This search targets a volume per atom of 8.997 Å³, within 0.020 Å³, for BAsC2 (Pmm2). The variable is the biaxial strain in the (100) plane, and LDA calculations in Quantum ESPRESSO 7.5 supply each value. We restrict the runs to -1, 0, +1 and +2 %, and no intermediate settings are computed.

The search starts at +2 %, where the result is 9.316 Å³. The value so far is too high. Since stretching a crystal usually gives it more volume, the search moves to +1 %, which gives 9.158 Å³.

A straight line through the last two runs reaches the target at about 0.0 %. The nearest available setting is 0 %, and it gives 9.002 Å³. This meets the target of 8.997 Å³ within the tolerance, so no further runs are needed.